We want to find the strain along [001] under uniaxial stress at which TaAl3 (I4/mmm) has a Fermi velocity of 3.486 ×10⁵ m/s, give or take 0.006 ×10⁵ m/s. To find it, we run PBE in GPAW 26.7.0. The set of possible runs is limited to -2, -1, 0, +1 and +2 %.

Our first setting is +2 %, and it gives 3.524 ×10⁵ m/s. So the opening run was at the edge of the range, and it gave too high a value. There is no room to go further out, which means every remaining candidate is on one side. We take 0 % next and get 3.452 ×10⁵ m/s.

A straight line through the last two results hits the target at roughly +0.9 %. The nearest setting to that is +1 %, which gives 3.486 ×10⁵ m/s. This result is within the tolerance, which ends the search.